Target in-plane stress for Si2Ge4SnPb (I-4): a search over biaxial strain in the (001) plane

The question addressed is which biaxial strain in the (001) plane gives Si2Ge4SnPb (I-4) an in-plane stress of -0.936 GPa to within 0.200 GPa. The answer comes from a series of PBE calculations in GPAW. The available settings are -2, -1, +1 and +2 %, and runs at any other setting are not possible.

The search begins at +1 %, where the calculation gives 0.932 GPa.

The latest result is too high. The next setting is taken from the side indicated by the fact that more stretching needs more tensile stress, so the search proceeds to -1 %, where the value is -0.979 GPa.

With this, the target of -0.936 GPa is met within the tolerance, and no further runs are needed.

The runs, when interpolated, put the setting for exactly -0.936 GPa at roughly -0.95 %.